# Searching crystals that contain lead for a wanted maximum zone-centre phonon frequency without LO shift

From 8 crystals that contain lead, find one with a maximum zone-centre phonon frequency without LO shift of 269.4 cm⁻¹, to within 8.0 cm⁻¹. Candidates are calculated singly with PBE in VASP. Earlier calculations give the following values of mean nearest-neighbour distance for the candidates.

```json
[
  {"candidate": "Mg2Sn2PbS5", "structure": "I4/mmm", "mean nearest-neighbour distance (Å)": 2.64},
  {"candidate": "SiPbC2", "structure": "P3m1", "mean nearest-neighbour distance (Å)": 2.03},
  {"candidate": "Cs2PbF6", "structure": "Fm-3m", "mean nearest-neighbour distance (Å)": 2.39},
  {"candidate": "CdPbF4", "structure": "R-3m", "mean nearest-neighbour distance (Å)": 2.41},
  {"candidate": "AgAuPb2", "structure": "Heusler", "mean nearest-neighbour distance (Å)": 3.17},
  {"candidate": "Si3Ge4Pb", "structure": "Amm2", "mean nearest-neighbour distance (Å)": 2.46},
  {"candidate": "Mg2PbSe2S", "structure": "P-3m1", "mean nearest-neighbour distance (Å)": 2.78},
  {"candidate": "SiPb", "structure": "zinc blende", "mean nearest-neighbour distance (Å)": 2.72}
]
```

Earlier results for crystals that contain lead show that those with a larger mean nearest-neighbour distance mostly have a lower maximum zone-centre phonon frequency without LO shift. This guides the choice of the next candidate.

Candidate one, AgAuPb2, has a maximum zone-centre phonon frequency without LO shift of 67.7 cm⁻¹. Since the value is too low, the search moves to a smaller mean nearest-neighbour distance. The choice is SiPb (2.72 Å), which gives 270.6 cm⁻¹. This is the crystal that was looked for, so the search ends here.